At which strain along [0001] under uniaxial stress does the transverse strain of Sc2O3 (R-3c) come to -0.33 %, within 0.05 %? Calculations with PBEsol in SIESTA 5.4.2 give the answer. Keep in mind that runs exist for -2, -1, +1 and +2 % only.

We start at -2 %, which gives 0.49 %. The value so far is too high. Since a crystal that is stretched in one direction usually shrinks across it, the next run moves to +1 %, which gives -0.24 %.

The value moved toward the target, though not far enough. A run further on, at +2 %, gives -0.47 %. Neither +1 % nor +2 %, which are adjacent settings, gives a result within the tolerance, although -0.33 % falls between their results. Of the two, +1 % is closer, with -0.24 %. A linear estimate places the crossing at about +1.4 %.